We look for the biaxial strain in the (0001) plane that brings the mean nearest-neighbour distance of Hf5Al2C3 (R-3m) to 2.4111 Å within 0.0020 Å, calculating with PBE in VASP. We can perform runs at -3.6, -2.4, -1.2 and 0 %, but at no other settings.

At -3.6 %, the starting point, the calculation gives 2.3788 Å. So far the result is too low. It is known that stretching a crystal usually moves its atoms apart. The search therefore continues with -1.2 %, and the calculation returns 2.3997 Å. From the last two results a linear estimate of +0.1 % follows. The nearest available setting to this is 0 %, which gives 2.4109 Å. The result lies close enough to the target of 2.4111 Å, and the search stops after three runs.

All runs of this procedure are summarised in the following table, in chronological order.

```
strain (%)  mean nearest-neighbour distance (Å)
-3.6                                     2.3788
-1.2                                     2.3997
0                                        2.4109
```